Matching a required c-axis Drude plasma energy within a set of crystals of space group P6_3/mmc

Among 10 crystals of space group P6_3/mmc, one is sought whose c-axis Drude plasma energy equals 2.466 eV within 0.300 eV. The candidates are calculated one after the other with r2SCAN in the unnamed plane-wave code.

The table below lists the volume per atom of each candidate, as obtained in earlier calculations.

\begin{tabular}{lr}
\hline
candidate & volume per atom (Å³) \\
\hline
Au & 17.555 \\
LiAgGe & 16.811 \\
Zr2S & 20.442 \\
Ti2S & 16.056 \\
TiGe & 21.378 \\
Rh & 13.739 \\
Hf2S & 19.376 \\
Pt & 15.337 \\
IrB2 & 9.496 \\
BaZnSi & 26.895 \\
\hline
\end{tabular}

Among crystals of space group P6_3/mmc, the c-axis Drude plasma energy has in earlier results mostly fallen as the volume per atom rises, and the search is guided accordingly.

The first candidate is Hf2S, whose c-axis Drude plasma energy comes out as 2.993 eV. As the value exceeds the target, the next candidate should have a larger volume per atom. This is Zr2S, at 20.442 Å³, which gives 3.071 eV. The result for Zr2S moved away from the target, contrary to the rule of thumb. The volume per atom is therefore not all that determines the result. The search continues. To lower the result, the search moves to a larger volume per atom: TiGe, with 21.378 Å³, gives 2.548 eV. This lies within the tolerance, and the crystal is accordingly the one sought.